Using PBEsol in the unnamed code, we calculate the lattice thermal conductivity at 300 K of one candidate after another from 8 crystals of three elements until one comes within 0.90 W/(m K) of 5.07 W/(m K). The mean atomic mass is already known for every candidate and is listed in the table below.

| candidate | mean atomic mass (u) |
|---|---|
| MgZn3Te4 (P3m1) | 91.36 |
| Zn3CdS4 (P-4m2) | 54.60 |
| Ga7Sb3As4 (R3m) | 82.36 |
| LuTaO4 (C2/c) | 69.99 |
| GaAlAs2 (I-42d) | 61.64 |
| Ga3Sb2P (Imm2) | 80.61 |
| Mg2Cd3Te5 (R3m) | 102.38 |
| Ga3In2P5 (R3m) | 59.37 |

Since earlier results for crystals of three elements show the lattice thermal conductivity at 300 K mostly to be lower when the mean atomic mass is higher, the candidates are chosen with this in mind. For the first candidate, Ga3In2P5, the lattice thermal conductivity at 300 K comes out at 27.71 W/(m K). That is too high, so the next candidate is a crystal with a higher mean atomic mass: MgZn3Te4, whose mean atomic mass is 91.36 u. It gives 9.52 W/(m K). Assuming a straight line through the last two results gives an estimated mean atomic mass of 99.19 u. Of the candidates still open, Mg2Cd3Te5, with 102.38 u, is closest. It gives 4.57 W/(m K). This crystal meets the requirement, and the search is complete.